This search goes through 11 crystals that contain potassium for a formation energy of −2.793 eV/atom, within 0.100 eV/atom. PBEsol calculations in VASP treat one candidate at a time.

The table lists the volume per atom of each candidate, taken from earlier calculations.

```
candidate           volume per atom (Å³)
K3Bi2 (C2/c)                        40.3
KSbO3 (R-3)                         15.5
K2ScAuCl6 (Fm-3m)                   26.7
KN3 (I4/mcm)                        28.6
KTiPBr2 (P-6m2)                     27.7
K6SeS2 (I4/mmm)                     34.3
K6TaNbSe8 (R3)                      31.5
KNa3Al2In2 (P-4m2)                  24.0
RbKCr2O3 (R-3m)                     23.6
K2TeCl6 (P2_1/c)                    29.5
KYZr2O6 (Amm2)                      14.0
```

For crystals that contain potassium, earlier results link a larger volume per atom to a higher formation energy in most cases, which helps pick the next candidate. Starting with K6SeS2 gives −1.076 eV/atom. Too high. Next comes RbKCr2O3, with a smaller volume per atom of 23.6 Å³. Result: −1.195 eV/atom. Since the value is too high, KYZr2O6 is tried next for its smaller volume per atom of 14.0 Å³. It gives −3.236 eV/atom. The last two results, joined by a straight line, reach the target at a volume per atom of about 16.1 Å³. Of those left, KSbO3 (15.5 Å³) is closest. It gives −1.729 eV/atom. After four runs, no match has been found. The results and the guiding rule place the volume per atom of the wanted crystal between 14.0 Å³ and 15.5 Å³, but no untried candidate lies in that interval. The nearest value came from KYZr2O6: −3.236 eV/atom.